At which biaxial strain in the (11-20) plane does the band gap of LiAlO2 (R-3m) come to 8.41 eV, within 0.02 eV? We run HSE06@PBE calculations in GPAW 26.7.0 to find out. All structures have already been relaxed with PBEsol, and we use them as they are. We restrict the search to -0.8, 0, +0.8 and +1.6 %, since the setup allows runs at these settings only.

Our first run uses 0 % and returns 8.29 eV.

Too low so far. To learn which way to go, we add a run at +1.6 %, which gives 8.01 eV.

A straight line through the last two runs reaches the target at about -0.69 %. The nearest available setting is -0.8 %, and it gives 8.41 eV.

That meets the tolerance, and the search for 8.41 eV ends here.